**Finding a crystal with a set minimum direct gap among crystals of two elements**

Task: among 9 crystals of two elements, find one with a minimum direct gap of 5.902 eV ± 0.100 eV. Each candidate is calculated separately with r2SCAN0 in VASP. The calculations use structures relaxed previously with r2SCAN. The candidates and their known mean atomic mass:

```
candidate,structure,mean atomic mass (u)
MgO,NiAs type,20.2
Si7C,I-42m,26.1
AlN,NiAs type,20.5
MgSe,NiAs type,51.6
MgS,NiAs type,28.2
MgTe,NiAs type,76.0
HfO2,Pca2_1,70.2
AlN,zinc blende,20.5
Nb2O5,Pbam,38.0
```

In earlier results for crystals of two elements, mean atomic masses and minimum direct gaps mostly move in opposite directions: a higher mean atomic mass, a smaller minimum direct gap. The selection follows this trend.

1. We start with MgTe and obtain 3.840 eV.
2. The result is below the target. We move to a lower mean atomic mass and take MgSe (51.6 u), which gives 4.596 eV.
3. Below the target. Next is MgS, whose mean atomic mass is lower at 28.2 u, with a result of 5.931 eV.

This crystal matches the target value 5.902 eV, so the search stops after three runs.